The aim is to find the pressure at which the density of Li2TaNbO6 (Fm-3m) comes to 5.381 g/cm³, within 0.010 g/cm³, using PBEsol calculations in VASP 6.6.1. Calculations can be carried out only at the following settings: 0, 2.5, 5, 7.5 and 10 GPa.

The search starts at 0 GPa, which gives 5.257 g/cm³.

Because pressure raises the density, a value that is too low indicates which side to search next. The choice is 2.5 GPa, giving 5.321 g/cm³.

A straight line through the last two runs reaches the target at about 4.8 GPa. The nearest available setting is 5 GPa, which gives 5.382 g/cm³.

The search is complete, since this value is within the tolerance.